For 8 sheets that contain molybdenum, the work function is calculated successively with PBEsol in the unnamed code until one is found with a value of 5.39 eV, within 0.06 eV. The table below lists the mean nearest-neighbour distance of every candidate, taken from earlier calculations.

```
candidate   mean nearest-neighbour distance (Å)
ReMoTe4                                  2.6802
WMoTe2Se2                                2.5979
TaMoS4                                   2.4138
Ta4MoS10                                 2.4363
Ti2W2MoS10                               2.3900
ReW2MoSe8                                2.5130
NbMoTe4                                  2.7260
Ta2W2MoS10                               2.4064
```

Earlier results for sheets that contain molybdenum show that those with a larger mean nearest-neighbour distance mostly have a smaller work function, and this tendency guides the choice of candidates. Starting with Ti2W2MoS10, the calculated work function amounts to 6.03 eV. The value lies above the target. The next candidate is therefore ReW2MoSe8, with a larger mean nearest-neighbour distance of 2.5130 Å, and its calculation yields 3.73 eV. A linear estimate from the last two results puts the target near a mean nearest-neighbour distance of 2.4242 Å. Of the candidates still available, TaMoS4, at 2.4138 Å, is closest, and its calculation yields 6.02 eV. According to a straight line through the two most recent results, the target corresponds to a mean nearest-neighbour distance of about 2.4411 Å. The candidate closest to this value is Ta4MoS10, with 2.4363 Å, and it produces 5.91 eV. Taken together with the guiding rule, the results place the mean nearest-neighbour distance of the desired crystal between 2.4363 Å and 2.5130 Å, in keeping with the target of 5.39 eV. No candidate yet to be examined has a mean nearest-neighbour distance in this range, and the search therefore concluded without a result. Of the crystals computed, Ta4MoS10 came closest, with 5.91 eV.